Among 12 crystals of space group Im-3, a crystal with a lattice parameter a of 9.1152 Å, within 0.0600 Å, was sought by calculating the lattice parameter a of one candidate after another with MACE-MPA-0 in MACE. The candidates are listed below together with their known mean atomic masses.

| candidate | mean atomic mass (u) |
|---|---|
| LaFe4As12 | 74.20 |
| V4Mn3PbO12 | 38.39 |
| PrOs4P12 | 74.91 |
| Hf4Hg3SnO12 | 81.32 |
| MgV4Mn3O12 | 29.24 |
| Mg3Hf4SnO12 | 54.88 |
| CoAs3 | 70.92 |
| CoSb3 | 106.05 |
| LaOs4Sb12 | 138.88 |
| LaOs4P12 | 74.80 |
| SrV4Mn3O12 | 32.41 |
| Zr4Zn3SnO12 | 43.59 |

Earlier results for crystals of space group Im-3 show that those with a higher mean atomic mass mostly have a larger lattice parameter a, and this trend guided the choice.

The search begins with LaOs4Sb12, which gives 9.4052 Å. The value being too high, the search turns to CoSb3, which has a lower mean atomic mass (106.05 u). Its calculated value is 9.1266 Å. Its result meets the target of 9.1152 Å within the tolerance, which identifies it as the crystal sought.